The search determines the share of Ti replaced by Sn at which the lattice parameter c of TiO2 (P6_222) reaches 6.532 Å to within 0.020 Å, using PBE calculations in VASP. Values exist only at 0, 33.3, 66.7 and 100 %, with no intermediate settings.

The first run, at 0 %, gives 6.324 Å.

A value below the target at the outermost setting leaves settings on one side only. The next, 66.7 %, yields 6.528 Å. This meets the target within the tolerance and concludes the search.